Our goal here: a volume per atom of 13.55 Å³ for WSi2 (I4/mmm), within 0.01 Å³, by choosing the right strain along [100] under uniaxial stress. All runs are done with PBE in VASP 6.6.1. Runs can only be done at the following settings: -2.25, -1.5, -0.75 and 0 %.

The first setting is 0 %, which gives 13.68 Å³.

It helps to remember that stretching a crystal usually gives it more volume. Our value is too high, so -1.5 % is the next setting on the right side, and it gives 13.55 Å³.

That is close enough to 13.55 Å³, and the search ends after two runs.